For Ti2Cd (I4/mmm), we search for the biaxial strain in the (001) plane that yields a Drude plasma energy of 3.33 eV, allowing a deviation of 0.03 eV. Each trial is a calculation with r2SCAN in the unnamed code. Runs can be made at -0.8, 0, +0.8 and +1.6 %, but not at values in between or beyond these.

The first run, at -0.8 %, gives 3.47 eV. The first run already used a setting at one end of the available range, and its value came out too high. Only settings on one side of it are therefore left to try, so the search moves on to 0 %, which gives 3.32 eV. This meets the target of 3.33 eV within the tolerance, and so the search is finished. The runs, interpolated, put the setting for exactly 3.33 eV at approximately -0.053 %.